Among 12 crystals of four elements, the search looks for an elastic constant C33 of 40.0 GPa, allowing 10.0 GPa. Each candidate is calculated separately with PET-OMat-S in UPET. From earlier calculations, the mean nearest-neighbour distance is known for each candidate. The values are:

```
candidate,structure,mean nearest-neighbour distance (Å)
NaZnCuTe2,P-4m2,2.765
In5Sb2As2P,R3m,2.690
Sr2ZrHfO6,P4/mmm,2.245
Co6Ni2SiGe3,P3m1,2.356
ScAlGa2N4,P-42m,1.959
Hf6FeTeS,P-6,2.664
CsBa2PCl2,P-6m2,3.342
Al2InSb2N,I-4m2,2.390
CsRbICl,P4mm,3.448
ZnCd2Hg3Te6,P3m1,2.826
Hf2CoPd3Si4,P-4m2,2.459
CaZnNiP2,I-4m2,2.516
```

Previous results on crystals of four elements indicate that the elastic constant C33 is mostly lower when the mean nearest-neighbour distance is larger. This trend directs the search.

Run 1: Hf6FeTeS, with an elastic constant C33 of 199.0 GPa. This is too high, so the next candidate has a larger mean nearest-neighbour distance: CsBa2PCl2, with 3.342 Å. It gives 43.1 GPa. This crystal is the one sought, and the search stops after two runs.